Question: at which biaxial strain in the (001) plane does the volume per atom of AlP (zinc blende) reach 20.53 Å³, within 0.05 Å³? Answered with PBE calculations in ABINIT. Runs are limited to -4.5, -3, -1.5 and 0 %.

The first run, at -4.5 %, gives 19.84 Å³.

The last result is too low, and stretching a crystal usually gives it more volume. The next run therefore uses -3 % and gives 20.20 Å³.

From a linear estimate, the target lies at about -1.6 %. Running the nearest setting, -1.5 %: 20.54 Å³.

This is within the tolerance, so the search ends.